### Finding the strain along [0001] under uniaxial stress that gives AlBP2 (R3m) a chosen volume per atom

Which strain along [0001] under uniaxial stress gives AlBP2 (R3m) a volume per atom of 16.01 Å³, within 0.01 Å³? To find out, we calculate the volume per atom with PBEsol in GPAW 26.7.0 at several settings. We can carry out runs at -0.8, 0, +0.8 and +1.6 % and at no other settings.

Our first calculation is made at 0 %. It gives 15.86 Å³.

So far the value is too low. Physics gives a clear hint here: stretching a crystal usually gives it more volume. Following that hint, we move to +1.6 % and obtain 16.01 Å³. We have our answer: +1.6 %, giving 16.01 Å³. It took two runs to get there.